For SiGeO4 (Cmmm), the strain along [100] under uniaxial stress is varied until the transverse strain reaches -0.171 % within 0.020 %, with each run calculated by PBEsol in SIESTA. The choice is limited to -1.5, -0.75, +0.75 and +1.5 %, because runs were possible only at these settings.

At -1.5 %, the first calculation gives 0.208 %. Up to this point the value was too high. It is known that a crystal that is stretched in one direction usually shrinks across it, so the search moved to +0.75 % and obtained -0.088 %. From a straight line through the last two runs, the target should be reached near +1.38 %. The run at +1.5 %, the nearest available setting, gives -0.172 %. The result lies close enough to -0.171 % to count as a match, and the search stopped here.